## Tuning the mean nearest-neighbour distance of AlIn3SbP3 (Amm2) through the share of P replaced by As

It is to be determined at which share of P replaced by As a mean nearest-neighbour distance of 2.5181 Å ± 0.0040 Å is obtained for AlIn3SbP3 (Amm2). LDA calculations are run in SIESTA 5.4.2 for this. Only the settings 0, 33.3, 66.7, 83.3 and 100 % can be used for the runs.

A starting run at 0 % yields 2.4815 Å. Too low a value was returned by the first run, made at an extreme setting. This left settings on a single side, of which 33.3 % was taken next. It gave 2.4961 Å.

From a straight line through the last two results, the target is expected near 83 %. The run is made at 83.3 % and gives 2.5364 Å. The last two runs are joined by a straight line, which meets the target at about 61 %. The nearest setting, 66.7 %, gives 2.5197 Å. The result lies close enough to the target, and no further runs are needed. In total, four runs were made.